We look among 9 crystals of the NiAs type for one whose electronic permittivity is 9.17, to within 0.20. Each candidate is calculated separately with PBEsol in VASP 6.6.1.

Known band gaps of the candidates, from earlier calculations:

```
candidate,band gap (eV)
BeSe,0.432
MgSe,2.365
GaN,1.190
BeS,1.413
BaO,2.434
MgS,3.350
SrO,2.954
MgTe,0.821
ZnS,0.273
```

For crystals of the NiAs type, earlier results point one way: a larger band gap mostly comes with a lower electronic permittivity. The choice of candidate follows this. Starting with SrO, we get an electronic permittivity of 4.00. Too low. So next a crystal with a smaller band gap: MgTe, whose band gap is 0.821 eV. It gives 9.04. That settles it. This crystal is the one looked for.